# On the choice of pressure for a specified density in PdTe2 (CdI2 type)

This section determines, by calculation with PBEsol in SIESTA 5.4.2, the pressure that gives PdTe2 (CdI2 type) a density of 8.99 g/cm³ to within 0.04 g/cm³. At settings other than 0, 2, 4, 6 and 8 GPa, no runs could be done.

A first run is made at 0 GPa. It gives 8.20 g/cm³.
The current result is too low, and pressure raises the density. This fixes the side on which the next setting is chosen. At 4 GPa the calculation gives 8.65 g/cm³.
The change was in the right direction but insufficient, so the setting is moved further to 6 GPa. This gives 8.82 g/cm³.
By a linear estimate based on the last two runs, the target lies at about 8.0 GPa. The next run is therefore at 8 GPa, with the result 8.98 g/cm³.
The deviation from the target is now within the tolerance, and the search is concluded.